Share of Mg replaced by Ca as a control on the mean nearest-neighbour distance of MgHgO2 (R-3m)

For MgHgO2 (R-3m), the goal is a mean nearest-neighbour distance of 2.0294 Å within 0.0030 Å, and the share of Mg replaced by Ca that gives it is sought through r2SCAN calculations in the unnamed code. The available settings were limited to 0, 33.3, 66.7 and 100 %.

The search begins at 0 %, with a result of 2.0111 Å. Starting at the edge of the range produced a result that was too low. The search therefore continues on the one remaining side with 33.3 %, for which the calculation gives 2.0291 Å. Here the target of 2.0294 Å is met within the tolerance, after two runs in total.